### Looking for the biaxial strain in the (001) plane that gives VGaSb4O10 (Cm) the wanted density

We want the density of VGaSb4O10 (Cm) at 5.235 g/cm³, within 0.010 g/cm³, and need the biaxial strain in the (001) plane that gets us there. Method: PBE, program: VASP 6.6.1. The available settings are limited to -2.4, -1.6, -0.8 and 0 %, and the answer must be sought among these.

At 0 % the first run comes out at 5.157 g/cm³. With the value too low and knowing that stretching a crystal usually lowers its density, we step over to −1.6 %. That run gives 5.303 g/cm³.

A straight line through the last two runs hits the target at about −0.85 %. The nearest available setting is −0.8 %, which gives 5.231 g/cm³. This falls within the tolerance of the target, and the search ends after three runs.